This section asks which of 13 films that contain aluminium reaches an electron affinity of 2.689 eV, to within 0.080 eV. Candidates are calculated one by one with SCAN in VASP 6.6.1. The structures were not relaxed at the level used here. They were relaxed beforehand with PBE.

The band gap of each candidate is known from earlier calculations. The following table lists these values.

```
candidate,crystal structure,film,band gap (eV)
AlInSbAs(11-20),R3m,6.6 Å,0.5
AlGa2As3(11-20),P3m1,10.2 Å,1.0
AlInAs2(11-20),R3m,8.4 Å,1.5
AlInBiSb(11-20),R3m,4.6 Å,1.1
Al2PN(11-20),P3m1,7.0 Å,1.9
AlGa2Sb2As(100),Imm2,4.3 Å,0.9
Sc3AlN4(11-20),R-3m,6.3 Å,1.5
AlN(11-20),wurtzite,7.8 Å,3.2
MgAlGaO4(11-20),R3m,4.8 Å,3.2
Al2BAs3(11-20),P3m1,7.7 Å,1.1
AlGa2As2P(010),Imm2,6.0 Å,0.5
Al2Ga3Sb2As3(100),I-4m2,4.2 Å,1.1
AlGa3O6(100),–,"12 Å, Al at the surface",2.9
```

Within films that contain aluminium, earlier results show a trend. Those whose band gap is larger mostly have an electron affinity that is smaller. This trend guides which candidate is taken next.

AlGa2As3(11-20) is calculated first. The result is 4.238 eV. Since the result is too high, AlN(11-20) is chosen next for its larger band gap of 3.2 eV. It yields 2.732 eV. With this result, the target of 2.689 eV is met within the tolerance. The crystal sought has thus been found.